# Screening crystals that contain selenium for a target effective hole mass

Which of 13 crystals that contain selenium has an effective hole mass of 0.70 mₑ, within 0.04 mₑ? The effective hole mass is calculated with rSCAN in VASP, one candidate at a time. The geometries used here had been relaxed with PBE+D3(BJ).

The table lists the minimum direct gap of the candidates, as obtained in earlier calculations.

```json
[
  {"candidate": "WSe2", "structure": "P6_3/mmc", "minimum direct gap (eV)": 1.667},
  {"candidate": "W3MoTe4Se4", "structure": "Cm", "minimum direct gap (eV)": 0.928},
  {"candidate": "W2Mo2Se5S3", "structure": "P3m1", "minimum direct gap (eV)": 1.179},
  {"candidate": "BiSb3Te4Se2", "structure": "Pm", "minimum direct gap (eV)": 0.332},
  {"candidate": "InSe", "structure": "P-6m2", "minimum direct gap (eV)": 0.697},
  {"candidate": "W3MoTe2Se6", "structure": "Pmm2", "minimum direct gap (eV)": 1.049},
  {"candidate": "Sb2Se3", "structure": "Pnma", "minimum direct gap (eV)": 1.013},
  {"candidate": "Al4Se3S", "structure": "P3m1", "minimum direct gap (eV)": 2.753},
  {"candidate": "GaInSe2", "structure": "P6_3mc", "minimum direct gap (eV)": 0.810},
  {"candidate": "In2SeS", "structure": "P-3m1", "minimum direct gap (eV)": 0.977},
  {"candidate": "Sn2Se3S", "structure": "C2/m", "minimum direct gap (eV)": 1.033},
  {"candidate": "WMoTe2Se2", "structure": "Imm2", "minimum direct gap (eV)": 1.015},
  {"candidate": "In4Se3S", "structure": "P3m1", "minimum direct gap (eV)": 0.774}
]
```

In earlier results for crystals that contain selenium, the effective hole mass is mostly larger when the minimum direct gap is larger. This relation is used to select the next candidate.

First, WMoTe2Se2 is calculated. Its effective hole mass is 1.17 mₑ. The result is too high. The next candidate, BiSb3Te4Se2, has a smaller minimum direct gap (0.332 eV) and gives 0.07 mₑ. A linear estimate based on the last two results points to a minimum direct gap of about 0.723 eV, and InSe, the nearest remaining candidate at 0.697 eV, yields 0.18 mₑ. With the result too low, the search turns to a larger minimum direct gap. Sb2Se3, with 1.013 eV, gives 0.43 mₑ. The search ends without a match. From the results so far and the rule that guided the search, the wanted crystal should have a minimum direct gap between 1.013 eV and 1.015 eV, but none of the untried candidates lies in that interval. The closest result was that of Sb2Se3, at 0.43 mₑ.